Which of the 12 crystals that contain lead has a longitudinal speed of sound within 0.07 km/s of 3.78 km/s? I calculated the candidates in turn with AM05, using SIESTA 5.4.2.

For each candidate, the volume per atom from earlier calculations is as follows.

<table>
<tr><th>candidate</th><th>volume per atom (Å³)</th></tr>
<tr><td>Mg2Pb (antifluorite)</td><td>27.119</td></tr>
<tr><td>PbS (rock salt)</td><td>26.401</td></tr>
<tr><td>NaPb3 (Cu3Au type)</td><td>29.279</td></tr>
<tr><td>Cu2PbS2 (I4/mmm)</td><td>17.506</td></tr>
<tr><td>Pb2SeS (P4/mmm)</td><td>27.811</td></tr>
<tr><td>PbSe (rock salt)</td><td>29.356</td></tr>
<tr><td>Pb3SeS2 (P-3m1)</td><td>27.334</td></tr>
<tr><td>InPbI3 (Cmcm)</td><td>40.021</td></tr>
<tr><td>PbO (rock salt)</td><td>17.808</td></tr>
<tr><td>Mg3PbSe2S2 (Cmmm)</td><td>21.719</td></tr>
<tr><td>Hg3PbS4 (P-43m)</td><td>27.464</td></tr>
<tr><td>PbClF (P4/nmm)</td><td>20.383</td></tr>
</table>

For crystals that contain lead, previous results indicate that the volume per atom and the longitudinal speed of sound tend to move in opposite directions: where the volume per atom is larger, the longitudinal speed of sound is mostly lower. This informs the order of candidates. Starting with Cu2PbS2, the result is 3.93 km/s. Since the result is above the target, I chose a crystal with a larger volume per atom, namely PbO (17.808 Å³), which gave 3.75 km/s. This is the crystal in question, and the search ends after two runs.